PBE calculations in Quantum ESPRESSO are used to find at which thickness of a film with (11-20) faces the electron affinity of ScAlN2 (P3m1) equals 2.163 eV, within 0.002 eV. The accessible settings are limited to 5, 6.7, 8.4 and 10 Å, and no intermediate values can be run.

Starting at 6.7 Å, the result is 2.168 eV.

This is too high, and one run does not show which way to go, so a second run is made at 10 Å. It gives 2.083 eV.

The results at 6.7 Å and 10 Å lie on either side of the target. A run at 8.4 Å, between them, gives 2.163 eV.

That result lies within the tolerance, so the search stops here after three runs.